We want the biaxial strain in the (001) plane that brings the density of BaTiO3 (P4mm) to 6.12 g/cm³, give or take 0.01 g/cm³. Calculations with PET-OMAD-S, run in UPET, are used to find it. For reference, the available settings are -1.5, -0.75, 0, +0.75 and +1.5 %, and no others.

The first run, at 0 %, gives 6.08 g/cm³. -0.75 % was chosen next because stretching a crystal usually lowers its density and the last value was too low. It comes out at 6.10 g/cm³. The last two runs, joined by a straight line, point to roughly -1.50 %. Running at -1.5 %, the nearest available, gives 6.12 g/cm³. That is near enough to 6.12 g/cm³. Search finished after three runs.